### Target static permittivity for InS (Pnnm): search over share of In replaced by Ga

Task: find the share of In replaced by Ga at which the static permittivity of InS (Pnnm) reaches 14.8, within 0.3. Each run calculates the static permittivity with PBEsol in VASP. Runs are possible only at 0, 25, 50, 75 and 100 %.

A first run at 50 % yields 16.6. The value is too high. With only one run the direction is unknown, so the next run probes 100 % and gives 13.3. A straight line through the last two runs reaches the target at about 77 %. The nearest available setting, 75 %, gives 14.8. The result lies within the tolerance of the target, and the search stops after three runs.